Setting the strain along [0001] under uniaxial stress to obtain a given electronic permittivity for SiC (P6_3mc)

For SiC (P6_3mc), we search for the strain along [0001] under uniaxial stress that gives an electronic permittivity of 6.720, within 0.005, using r2SCAN as implemented in the unnamed code. We compute this quantity only at 0, +1, +2 and +3 %.

The search begins at 0 %, which yields 6.620.

The search starts at one end of the range, where the value turns out too low. The remaining settings all lie on one side, and the run with +1 % returns 6.648.

A linear estimate from the last two runs puts the target near +3.6 %, so we run at +3 %, the closest available setting, and obtain 6.718.

This run satisfies the tolerance and completes the search.